**Crystals of space group C2/m: screening by maximum zone-centre phonon frequency without LO shift**

This section searches 11 crystals of space group C2/m for one whose maximum zone-centre phonon frequency without LO shift is 353 cm⁻¹, within 10 cm⁻¹. Each candidate is calculated separately with PET-MAD-S 1.6 in UPET.

Earlier calculations give the following values of mean nearest-neighbour distance for the candidates.

```
candidate	mean nearest-neighbour distance (Å)
Ta2NbSi6	2.650
Zr2HfN3	2.260
TaVSe5	2.359
Ga6SbPS4	2.532
Al4RuOs	2.592
HfNbGa6	2.690
In2BiSbTe4	3.167
HfRu3N4	2.140
Zr2TiSnS8	2.505
LiAg3Br4	2.820
Na4AuBiS4	2.669
```

In selecting candidates, use was made of the observation that crystals of space group C2/m with a larger mean nearest-neighbour distance mostly have a lower maximum zone-centre phonon frequency without LO shift, according to earlier results. LiAg3Br4 is calculated first and gives 223 cm⁻¹. This result is too low, so a crystal with a smaller mean nearest-neighbour distance is taken next: Al4RuOs, with 2.592 Å. It gives 458 cm⁻¹. A linear estimate based on the two most recent results suggests a mean nearest-neighbour distance near 2.694 Å. Calculated next is HfNbGa6, the nearest remaining at 2.690 Å, giving 239 cm⁻¹. From the last two results, a linear estimate gives a mean nearest-neighbour distance of roughly 2.639 Å. The nearest remaining candidate, Ta2NbSi6, has 2.650 Å and gives 344 cm⁻¹. This crystal is therefore the one sought.